**Choosing the biaxial strain in the (0001) plane at which CdHgSeS (R3m) attains a required volume per atom**

For CdHgSeS (R3m), which biaxial strain in the (0001) plane gives a volume per atom of 27.382 Å³, within 0.060 Å³? We answer this with calculations in UPET, using PET-MAD-S 1.6. A run may be requested at -3, -2, -1 and 0 %, but not at any other setting.

We begin at 0 %, which gives 27.496 Å³.

As things stand the result is too high. We know that stretching a crystal usually gives it more volume, and this points towards -2 %. That setting gives 26.896 Å³.

One result at -2 % and another at 0 % lie on either side of the target, so we take -1 %, which lies between them. The result is 27.194 Å³.

Since -1 % and 0 % are adjacent settings whose results lie on opposite sides of 27.382 Å³, and neither is close enough, no setting satisfies the tolerance. The best available is 0 %, which gives 27.496 Å³. Linear interpolation suggests the target would lie at about -0.4 %.